Data on Cu2Ag (P-3m1): mean nearest-neighbour distance versus thickness of a film with (10-10) faces

The aim here is to find the thickness of a film with (10-10) faces at which the mean nearest-neighbour distance of Cu2Ag (P-3m1) reaches 2.5027 Å within 0.0007 Å, using PBEsol calculations in VASP. Runs are available at 4.7, 7, 9.3 and 11.7 Å and at no other settings, which means the setting in question can only be one of these.

A first calculation at 9.3 Å yields 2.5048 Å. As the result is too high and the direction of change is not yet known, the next run is placed at 4.7 Å, which yields 2.4789 Å.

The runs at 4.7 Å and 9.3 Å fall on either side of the target, and a run at 7 Å, between them, gives 2.5030 Å. This lies within the tolerance, so the search ends here after three runs.